### Tuning the strain normal to the plane of WMoSi4 (C2/m) by biaxial strain in the (001) plane

The question is which biaxial strain in the (001) plane gives WMoSi4 (C2/m) a strain normal to the plane of -0.884 %, allowing a deviation of 0.090 %. I answer it with CP2K 2026.2, at the PBEsol level. Only the settings -2, -1, +1 and +2 % are open to calculation.

A first calculation at -2 % yields 1.013 %. The value so far is too high. Since a crystal that is stretched in a plane usually gets thinner across it, I move to -1 %, which gives 0.494 %. The linear estimate through the last two points is +1.7 %. Taking the nearest available setting, +2 %, I obtain -0.868 %. This meets the target of -0.884 % within the tolerance, so no further run is needed.

Below, in order of execution, are all the runs covered in this entry.

| strain (%) | normal strain (%) |
|---|---|
| -2 | 1.013 |
| -1 | 0.494 |
| 2 | -0.868 |